**Exercise: screening crystals that contain strontium for a chosen Young's modulus**

Which of 9 crystals that contain strontium has a Young's modulus of 132 GPa, within 8 GPa? I calculate the Young's modulus with r2SCAN in VASP, one candidate at a time.

The table below lists the formation energy of each candidate, taken from earlier calculations.

| candidate | structure | formation energy (eV/atom) |
|---|---|---|
| SrAlGeH | P3m1 | -0.62 |
| SrSi2 | P4_132 | -0.42 |
| Sr2TiSnO6 | Fm-3m | -2.99 |
| Sr2CaAsBr3 | P4/mmm | -2.15 |
| BaSrZr2O6 | P4/mmm | -3.62 |
| SrAlSiH | P3m1 | -0.53 |
| Sr2Si | antifluorite | -0.46 |
| SrCuO2 | P4/mmm | -1.95 |
| Sr4H3F5 | P-43m | -2.90 |

In earlier results for crystals that contain strontium, the formation energy and the Young's modulus mostly move in opposite directions: a higher formation energy usually means a lower Young's modulus. I let this guide the search.

Starting with BaSrZr2O6, I find 246 GPa. I need a lower value, so I go to a crystal with a higher formation energy. For SrCuO2, with -1.95 eV/atom, I get 181 GPa. By a straight line through the two latest results, the target should lie at a formation energy near -0.69 eV/atom. The remaining crystal closest to this is SrAlGeH (-0.62 eV/atom). Its result is 103 GPa. At this point I have to report that the search found nothing. From the rule I followed and the results collected, the formation energy of the wanted crystal should lie between -1.95 eV/atom and -0.62 eV/atom. No candidate still on my list has a formation energy in that range. For comparison, the closest result was SrAlGeH's, 103 GPa.